The aim is to find the pressure at which K2Hg2BiSb (P-6m2) has a mean nearest-neighbour distance of 3.06 Å, to within 0.01 Å. I use WC in GPAW. The settings I can compute are limited to 0, 1, 2 and 3 GPa.

The first run, at 3 GPa, gives 3.04 Å. So far the result is too low. Because pressure usually brings the atoms closer together, the next run used 2 GPa. It gives 3.07 Å. 2 GPa gives 3.07 Å, which is close enough to 3.06 Å. That completes the search in two runs.